This memo records a search for the pressure at which N (Pa-3) reaches an exciton binding energy of 4.87 eV, give or take 0.08 eV. All runs use HSE06+BSE in VASP 6.6.1. All structures used here had already been relaxed with HSE06+D3. Only the following settings can be run: 0, 1.5, 3 and 4.5 GPa.

Starting point: 0 GPa, with a result of 6.44 eV. The first run was at the end of the setting range, and its value was too high. With only one direction left, I moved to 1.5 GPa, which gave 5.64 eV.

From the last two runs, a linear estimate points to about 2.9 GPa, so I chose 3 GPa as the nearest available setting. It gives 5.26 eV. A straight line through the last two runs reaches the target at about 4.5 GPa. The nearest available setting is 4.5 GPa, which gives 4.92 eV. This meets the target: at 4.5 GPa the result is 4.92 eV. The search took four runs.

I list the runs here in the sequence in which I carried them out.

| pressure (GPa) | binding energy of the lowest direct exciton (eV) |
|---|---|
| 0 | 6.44 |
| 1.5 | 5.64 |
| 3 | 5.26 |
| 4.5 | 4.92 |